A target effective electron mass among crystals of four elements

Calculations with PBEsol in VASP are used to find which of 12 crystals of four elements has an effective electron mass of 1.044 mₑ. Candidates are taken one by one, and a deviation of up to 0.020 mₑ is accepted.

Previous calculations provide the band gap for all candidates:

\begin{tabular}{lr}
\hline
candidate & band gap (eV) \\
\hline
TaNbAg2O6 (R3) & 1.617 \\
RbPb2IO6 (Fm-3m) & 1.986 \\
Al2InP2N (Imm2) & 0.837 \\
Mg3Zn3Te2Se4 (Cm) & 1.441 \\
Rb8SiGeO8 (P1) & 2.530 \\
ZnCd2HgTe4 (Pm) & 0.316 \\
Ba2LaAsO6 (Fm-3m) & 3.695 \\
Ga3In2B3N8 (Pm) & 0.366 \\
BaSrCdO3 (Imm2) & 0.690 \\
SrCdNF (R3m) & 0.552 \\
Sc2Al2In3N7 (R3m) & 1.667 \\
LiTaGeO5 (C2/c) & 3.805 \\
\hline
\end{tabular}

Earlier results for crystals of four elements show that those with a larger band gap mostly have a larger effective electron mass. This guides the choice of the next candidate.

First comes Rb8SiGeO8, with an effective electron mass of 0.398 mₑ. The value lies below the target, so the next candidate needs a larger band gap. LiTaGeO5, with 3.805 eV, gives 1.039 mₑ. That matches the target of 1.044 mₑ, so this is the crystal sought. The search stops here.